Which pressure gives AlGaAu2S4 (I-4) a density of 6.33 g/cm³, within 0.02 g/cm³, is the question here, and calculations with PET-MAD-S 1.6+D3(BJ) in UPET 0.3.1 settle it. Runs are available at 0, 1.5, 3, 4.5 and 6 GPa and at no other settings.

The first run, at 0 GPa, gives 6.22 g/cm³. The current result is too low, and pressure raises the density. The next run therefore uses 3 GPa and yields 6.45 g/cm³. The two most recent runs define a straight line that meets the target at about 1.4 GPa. The run at 1.5 GPa, the nearest available setting, gives 6.34 g/cm³. This meets the target of 6.33 g/cm³ within the tolerance, so no further runs are needed.